Goal: find the pressure at which the lattice parameter c of MoP (WC type) reaches 3.169 Å, within 0.001 Å. Calculations with PBE in ABINIT 10.8.3. Only 0, 2.5, 5 and 10 GPa are open for calculation.

The starting run, at 0 GPa, yields 3.195 Å. As pressure usually shortens the lattice parameters, a value that is too high calls for a step toward 2.5 GPa. That run gives 3.188 Å. The last two runs put the target at about 9.3 GPa on a straight line. The closest setting, 10 GPa, gives 3.169 Å. This result is close enough to 3.169 Å, and the search ends.

The table gives all runs described here, in chronological order.

| pressure (GPa) | c (Å) |
|---|---|
| 0 | 3.195 |
| 2.5 | 3.188 |
| 10 | 3.169 |